Using PET-OMat-S+D3(BJ) in UPET, we calculated the substitution energy of one candidate at a time, looking among 12 point defects in crystals that contain indium for a value of 1.75 eV within 0.10 eV.

Each candidate's change in volume per atom had been calculated earlier. The values were as follows.

| candidate | crystal structure | defect | change in volume (%) |
|---|---|---|---|
| AlGa2InO6 | R3 | Pb-doped, cell of 40 atoms | 3.79 |
| GaInO3 | Cm | Al-doped, cell of 30 atoms | −0.88 |
| AlIn5Sb2P4 | P3m1 | Sn-doped, cell of 36 atoms | −0.39 |
| InBi3Se6 | Cm | Si-doped, cell of 30 atoms | −1.71 |
| Zn3In2S6 | P3m1 | Cu-doped, cell of 33 atoms | −0.78 |
| GaInTeSe | P3m1 | Si-doped, cell of 32 atoms | −0.41 |
| InBP2 | P-4m2 | Ge-doped, cell of 32 atoms | 3.70 |
| InCuSe2 | I-42d | Sb-doped, cell of 32 atoms | 4.48 |
| GaInSb2 | P1 | As-doped, cell of 36 atoms | −1.18 |
| GaInSbP | Pm | Pb-doped, cell of 32 atoms | 1.02 |
| NbInO4 | P2/c | Ga-doped, cell of 24 atoms | −3.03 |
| Ga3InS4 | P3m1 | As-doped, cell of 32 atoms | 0.83 |

For point defects in crystals that contain indium, earlier results indicated that a larger change in volume per atom mostly went with a higher substitution energy. We used this to choose among the candidates.

Starting with Sn-doped AlIn5Sb2P4, we found a substitution energy of 0.28 eV.

The last value fell short of the target, so As-doped Ga3InS4, with its larger change in volume per atom of 0.83 %, was calculated next, giving 1.80 eV.

This crystal met the target within the tolerance, and the search ended after two runs.